**Finding the biaxial strain in the (010) plane that gives ZrWMo2N4 (P2/m) the right volume per atom**

This search looks for the biaxial strain in the (010) plane that brings the volume per atom of ZrWMo2N4 (P2/m) to 10.700 Å³, to within 0.020 Å³, using PET-MAD-S 1.6 in UPET 0.3.1. Because runs can only be performed at -2, -1, 0, +1 and +2 %, the question comes down to choosing among these settings.

Starting at 0 %, the calculation returns 10.574 Å³. It is known that stretching a crystal usually gives it more volume. Since the value found so far is too low, the search shifts accordingly to +2 %, where the result is 10.823 Å³. On a linear estimate, the target lies at about +1.0 %. The nearest setting that can be used is +1 %, and it gives 10.692 Å³. This is within the tolerance of the target value, so no further runs are needed.